### The maximum atomic spin moment of films that contain aluminium and the search for a given value

Among 8 films that contain aluminium, I looked for one with a maximum atomic spin moment of 2.677 μB, within 0.090 μB, calculating the maximum atomic spin moment with LDA in CP2K 2026.2 for one candidate at a time. The crystal structures had been relaxed beforehand with PBEsol.

The following table gives the density of states near the Fermi level of the candidates, taken from earlier calculations.

```
candidate,crystal structure,film,DOS within 0.2 eV of the Fermi level (states/eV per atom)
MnAl(110),P4/mmm,7.7 Å,0.897
AlFe3(111),Cu3Au type,10.4 Å,0.838
MnAl2Si(10-10),P6_3/mmc,6.9 Å,0.604
TiAl2Cu3(100),–,"11 Å, Ti at the surface",0.956
MnAl2Cu(110),P4/mmm,7.9 Å,0.577
MnAlCdCu(110),P4mm,8.0 Å,0.573
MnAlGe(100),P4/nmm,7.7 Å,0.618
VAl3(100),I4/mmm,7.5 Å,0.677
```

The search was guided by a trend seen in earlier results for films that contain aluminium, namely that a higher density of states near the Fermi level mostly comes with a smaller maximum atomic spin moment. Starting with MnAl2Si(10-10), I obtained a maximum atomic spin moment of 3.252 μB. That is too high, so I took a crystal with a higher density of states near the Fermi level next: VAl3(100), with a density of states near the Fermi level of 0.677 states/eV per atom. It gave 1.065 μB. Joining the last two results by a straight line suggests a density of states near the Fermi level of about 0.623 states/eV per atom. I took MnAlGe(100) (0.618 states/eV per atom), the nearest of those left, and obtained 3.083 μB. I regret that the search ended without finding a crystal that meets the requirement. By the rule that guided it and by the results obtained, the density of states near the Fermi level of the wanted crystal should fall between 0.618 states/eV per atom and 0.677 states/eV per atom. No untried candidate lies in that interval. Of all the crystals computed, MnAlGe(100) came closest, with 3.083 μB.